The pressure required for the band gap of ZnTe (P6_3mc) to reach 2.536 eV, within a tolerance of 0.030 eV, is located by a series of GLLB-SC runs in GPAW. Prior to these calculations, all structures were relaxed with PBEsol. Calculations were restricted to 0, 2, 4 and 6 GPa.

The search is started at 0 GPa, where 2.106 eV is obtained. The value from the first run at an extreme setting was found to be too low, which left settings on one side only. 2 GPa was taken next and gave 2.336 eV. A straight line through the last two runs reaches the target at about 3.7 GPa. The nearest available setting, 4 GPa, gives 2.541 eV. This result is within the tolerance, so the search was concluded.